## WMo2TeO12 (I4mm): determination of the biaxial strain in the (001) plane required for a specified mean nearest-neighbour distance

The task is to find the biaxial strain in the (001) plane at which the mean nearest-neighbour distance of WMo2TeO12 (I4mm) reaches 1.8741 Å, to within 0.0010 Å. Calculations with PBE in VASP are used to answer it. The settings that can be calculated are 0, +1, +2 and +3 %. Values in between cannot be run.

At 0 % the result is 1.8637 Å. It is known that stretching a crystal usually moves its atoms apart. As the present value is too low, the next run uses +2 %, which returns 1.8843 Å. A straight line through the last two runs suggests +1.0 %. The nearest setting that can be used is +1 %, giving 1.8748 Å. That is close enough to the target, and the search stops at this point.